Which strain along [111] under uniaxial stress gives AlAs (zinc blende) the wanted uniaxial stress

Runs with PBE in GPAW determine at which strain along [111] under uniaxial stress the uniaxial stress of AlAs (zinc blende) equals -1.94 GPa, within 0.20 GPa. For this question, the workflow performs runs at -1.5, -0.75, +0.75 and +1.5 % and at no intermediate setting.

Starting at -0.75 %, the calculation gives -0.92 GPa.

Because more stretching needs more tensile stress, a result that is too high points to -1.5 % as the next setting. That run gives -1.84 GPa.

That is within the tolerance, which ends the search after two runs.